The biaxial strain in the (0001) plane at which Na2CO3 (P6_3/mmc) reaches the wanted volume per atom

To find the biaxial strain in the (0001) plane that gives Na2CO3 (P6_3/mmc) a volume per atom of 12.29 Å³ (within 0.01 Å³), I ran the unnamed code with HSE06 at several settings. We can only run it at -1.5, -1, -0.5 and 0 %.

The first run, at 0 %, gave 12.34 Å³.

So far the value is too high. Since stretching a crystal usually gives it more volume, the next setting should be −1 %. It gives 12.23 Å³.

Drawing a straight line through the last two points gives about −0.45 %. The closest I could run was −0.5 %, which gave 12.28 Å³.

This lies within the tolerance of the target. The search took three runs.